For ZrHfTi2S8 (P3m1), the biaxial strain in the (0001) plane giving a density of 4.02 g/cm³, within 0.01 g/cm³, was sought. The runs used optB88-vdW in CP2K. Runs were available for 0, +1.5, +3 and +4.5 %, and only for these.

A first run was made at 0 %. It gave 4.10 g/cm³. The result up to this point was too high, and stretching a crystal usually lowers its density. The search accordingly moved to +3 %, where the value was 3.93 g/cm³.

The straight line through the last two points crossed the target at about +1.4 %. At +1.5 %, the nearest setting, the result was 4.01 g/cm³. The search ended here, since the result was within the tolerance.